## Screening crystals that contain arsenic by effective electron mass

Which of 11 crystals that contain arsenic has an effective electron mass of 0.864 mₑ, within 0.030 mₑ? To answer this, r2SCAN calculations in VASP were run for one candidate at a time. The calculations used structures relaxed beforehand with PBEsol. The minimum direct gap of each candidate was known from earlier calculations and is listed below.

| candidate | structure | minimum direct gap (eV) |
|---|---|---|
| AlGa6As4P3 | R3m | 1.351 |
| LiCr4AsO8 | I-4m2 | 1.888 |
| Al3As2P | P3m1 | 2.707 |
| Ga4InAsP4 | R3m | 1.273 |
| AlGaInAs3 | Imm2 | 0.988 |
| CaInAs | P3m1 | 0.890 |
| ScAsO4 | I4_1/a | 4.245 |
| ScBAsP | R3m | 0.998 |
| Ga3In2As3P2 | Imm2 | 0.779 |
| AlIn2AsP2 | I-4m2 | 1.419 |
| Ga6As5P | P3m1 | 1.109 |

Earlier results for crystals that contain arsenic showed that those with a larger minimum direct gap mostly had a larger effective electron mass. This trend guided the choice of candidates.

The search began with ScBAsP, which gave 0.515 mₑ.

Below target, so the search moved to a larger minimum direct gap: Al3As2P (2.707 eV) gave 0.320 mₑ.

With Al3As2P the result moved away from the target, contrary to the rule of thumb. More than the minimum direct gap was involved, so the search went on. Since the value fell short of the target, ScAsO4 was chosen for its larger minimum direct gap of 4.245 eV. Its result was 0.844 mₑ.

This was the crystal sought, and the search for 0.864 mₑ ended after three runs.